**A crystal with a wanted minimum direct gap among crystals that contain gallium**

We are given 10 crystals that contain gallium and need one with a minimum direct gap of 0.45 eV, to within 0.10 eV. Candidates are calculated one by one using RPBE in GPAW. The crystal structures used here had previously been relaxed with r2SCAN.

The candidates, with their known mean atomic mass, are:

| candidate | structure | mean atomic mass (u) |
|---|---|---|
| AlGa3O6 | R3 | 33.21 |
| LuGaO3 | P6_3/mmc | 58.54 |
| GaAs | wurtzite | 72.32 |
| AlGa2SbAs2 | Pm | 73.01 |
| GaIn3S4 | I-42m | 67.80 |
| AlGa2As2P | Pm | 57.87 |
| AlGaO3 | Cm | 28.94 |
| AlGaIn4As6 | Cm | 83.79 |
| AlGaIn2S6 | P-6m2 | 51.87 |
| Al2GaAs3 | Imm2 | 58.08 |

Since earlier results for crystals that contain gallium show that a higher mean atomic mass mostly comes with a smaller minimum direct gap, the mean atomic mass serves as a guide.

Starting with AlGa3O6, the calculation gives a minimum direct gap of 3.74 eV. To bring the value down, AlGa2SbAs2 is calculated (mean atomic mass 73.01 u, higher): 0.35 eV. With this crystal the search ends after two runs.